**Search over biaxial strain in the (111) plane for a target density of Fe3Ni (Cu3Au type)**

The aim was to find the biaxial strain in the (111) plane at which the density of Fe3Ni (Cu3Au type) reached 9.346 g/cm³, within 0.030 g/cm³. This was answered with PET-OMat-S calculations in UPET. No runs were possible between or beyond the listed settings, which were -3.6, -2.4, -1.2 and 0 %.

At 0 %, the first run gave 8.991 g/cm³.
So far the value had been too low. It is known that stretching a crystal usually lowers its density. On that basis -1.2 % was chosen next, and it gave 9.179 g/cm³.
The last two runs, joined by a straight line, met the target near -2.3 %. The next run used -2.4 %, as near as was available, and gave 9.365 g/cm³.
That met the target of 9.346 g/cm³ within the tolerance, so the search stopped.